The lattice parameter a of Ge (diamond) depends on the share of Ge replaced by Sn. Which share of Ge replaced by Sn gives 6.34 Å, within 0.04 Å? PBE calculations in VASP are used to find out. Runs are available only at 0, 25, 62.5, 75 and 100 %.

Run 1 at 100 % gives 6.65 Å. The first run used the setting at the end of the range, and its value was too high. Only settings on one side remain. The next run uses 62.5 % and gives 6.33 Å. This is within the tolerance. The search ends. An interpolation between the runs puts exactly 6.34 Å at about 63.7 %.